**Matching a target elastic constant C12 within crystals of space group Pm-3m**

Using PBEsol in the unnamed plane-wave code, the elastic constant C12 was computed candidate by candidate to find, among 14 crystals of space group Pm-3m, one at 117 GPa within 4 GPa.

Prior calculations supplied the volume per atom for the candidates, which is tabulated as follows.

| candidate | volume per atom (Å³) |
|---|---|
| Zr3TaC4 | 12.2 |
| Ta3WC4 | 10.8 |
| Ca3GeP | 30.1 |
| TaMo3C4 | 10.4 |
| Hf4O | 17.6 |
| VO | 9.7 |
| Ca3GeN | 21.5 |
| Hf3VN4 | 10.9 |
| Ca3GeAs | 31.9 |
| CaB6 | 10.0 |
| La3InN | 26.0 |
| Mg3SnO | 16.4 |
| Y3ScO | 22.1 |
| Ti3CdN | 14.1 |

Earlier results for crystals of space group Pm-3m showed that those with a larger volume per atom mostly had a lower elastic constant C12. This trend guided the choice of candidates.

First, 106 GPa was obtained for Ti3CdN. Since the value fell short of the target, the next candidate was chosen with a smaller volume per atom. The calculation for Hf3VN4 (10.9 Å³) yielded 97 GPa. With Hf3VN4, the result moved in the wrong direction, which indicated that the volume per atom was not all that counted. Further candidates were calculated. As the result was too low, CaB6 followed, with a smaller volume per atom of 10.0 Å³. It gave 9 GPa. Against the expected tendency, CaB6 gave a value further from the target. The volume per atom was therefore not the only factor, and the search went on. Since the value fell short of the target, the next candidate was chosen with a smaller volume per atom. The calculation for VO (9.7 Å³) yielded 114 GPa. The result met the target of 117 GPa within the tolerance, and this crystal was taken as the one sought.